The aim is the thickness of a film with (010) faces at which WSiGe (Pmmn) has a density of states near the Fermi level of 1.11 states/eV per atom (tolerance 0.03 states/eV per atom). Runs were done with PBE in VASP 6.6.1. The setting can only take the values 4, 8.1, 12.1 and 16.1 Å.

I began at 16.1 Å and got 0.57 states/eV per atom. Result of the first run is too low, and it was taken at the outermost setting. The search therefore continues on the only side left, with 12.1 Å, giving 0.65 states/eV per atom. The change was in the right direction but too small. A run at 8.1 Å gives 0.70 states/eV per atom. Not far enough yet, so further along at 4 Å. Result: 1.13 states/eV per atom. The target was 1.11 states/eV per atom, and this result is within the tolerance, which ends the search.